Finding the share of Pt replaced by Rh that gives Pt (fcc) a target heat capacity at 300 K

At which share of Pt replaced by Rh does the heat capacity at 300 K of Pt (fcc) come to 25.59 J/(K·mol of atoms), within 0.06 J/(K·mol of atoms)? We answer this with calculations using PBEsol in VASP. Runs are possible only at 0, 25, 50, 75 and 100 %, and the search therefore stays within this set.

We start at 50 % and obtain 25.35 J/(K·mol of atoms). We are below the target and do not yet know the direction, so we probe 100 %. The result is 24.68 J/(K·mol of atoms).

A straight line through the last two runs reaches the target at about 32 %. The nearest available setting is 25 %, and it gives 25.60 J/(K·mol of atoms). That meets the tolerance, so no further run is needed.